## Screening crystals that contain magnesium by minimum direct gap

Target: a minimum direct gap of 2.1 eV, within 0.1 eV. Candidates: 12 crystals that contain magnesium. Each is calculated in turn with PW91 in GPAW. Before these calculations, each structure was relaxed with PBE. The table lists the known mean atomic mass for each candidate.

| candidate | structure | mean atomic mass (u) |
|---|---|---|
| MgSnO3 | R3m | 38.2 |
| MgTe | wurtzite | 76.0 |
| MgZn4CdO6 | P3m1 | 41.2 |
| Mg2Zn2SeS3 | Amm2 | 44.3 |
| Mg2SeS | P3m1 | 39.9 |
| MgTiO3 | C2/c | 24.0 |
| MgTiO3 | R-3 | 24.0 |
| MgZnSe2 | P3m1 | 61.9 |
| MgCO3 | R-3c | 16.9 |
| Mg3Zn5O8 | Pm | 33.0 |
| MgCdPb2O4 | Pm | 76.9 |
| Mg4Al6SO12 | I-43m | 21.0 |

For crystals that contain magnesium, earlier results link a higher mean atomic mass to a smaller minimum direct gap in most cases, which helps pick the next candidate.

Starting with MgTe gives 2.4 eV. That is too high, so the next candidate has a higher mean atomic mass: MgCdPb2O4, at 76.9 u. It gives 2.1 eV. This is the crystal that was looked for, so the search ends.